The question is at which biaxial strain in the (110) plane the mean nearest-neighbour distance of AlCu (P4/mmm) reaches 2.5234 Å, within 0.0030 Å. I answered it with r2SCAN calculations in the unnamed code. Keep in mind that runs are only possible at -2, -1, 0, +1 and +2 %, so the answer has to be one of those settings.

The first run, at 0 %, gives 2.5744 Å. The current value is too high, and stretching a crystal usually moves its atoms apart. That makes -2 % the sensible next step. It gave 2.5231 Å. That's within the tolerance, so the search is done.